Which of 9 crystals with the Heusler structure has a transverse speed of sound of 3.96 km/s, within 0.07 km/s? To find out, the transverse speed of sound is calculated with PBEsol in the unnamed code for one candidate at a time.

The table below gives the mean atomic mass of each candidate, which is known beforehand.

```
candidate  mean atomic mass (u)
V2FeMo                       63
MnCo2Si                      50
AlFe2Mo                      59
Ru2SiGe                      76
VAlFe2                       47
ZrNbMo2                      94
Ti2AlRu                      56
MgNi2Sn                      65
ZrAlCu2                      61
```

The search is guided by a trend seen in earlier results for crystals with the Heusler structure, namely that those with a higher mean atomic mass mostly have a lower transverse speed of sound. The search opens with ZrAlCu2, which gives 2.74 km/s. Since the value is too low, we choose VAlFe2, which has a lower mean atomic mass of 47 u. The calculation yields 4.59 km/s. A linear estimate based on the last two points places the target at a mean atomic mass of roughly 52 u. We therefore calculate MnCo2Si, whose mean atomic mass of 50 u is closest, and obtain 3.93 km/s. This is close enough to the target of 3.96 km/s, so this is the crystal we set out to find.